**Which isotropic strain gives Na2S (antifluorite) the wanted band gap**

At which isotropic strain does the band gap of Na2S (antifluorite) come to 2.55 eV, within 0.02 eV? This was answered with PBE calculations in the unnamed code. Runs were possible only at -3, -2.5, -2, -1, -0.5, 0, +1, +1.5, +2 and +2.5 %.

A first calculation at 0 % returned 2.45 eV.

Too low, but one point did not fix the direction. A second run at +2.5 % gave 2.22 eV.

A straight line through the two latest runs gave about −1.09 % for the target, so the next run was at −1 %, the closest available. It gave 2.55 eV.

That met the target of 2.55 eV within the tolerance, which closed the search.